Task: find the biaxial strain in the (110) plane at which the density of ZrGeO4 (I4_1/a) reaches 5.896 g/cm³, within 0.010 g/cm³. Each trial is a rigid-ion Morse calculation in LAMMPS 22 Jul 2025. You may choose from -1.2, 0, +1.2 and +2.4 %, and no other settings are possible.

A first calculation at 0 % yields 5.985 g/cm³.

So far the result is too high, and it is known that stretching a crystal usually lowers its density. The search therefore continues with +1.2 % and obtains 5.897 g/cm³. This result lies within the tolerance, and the search ends here.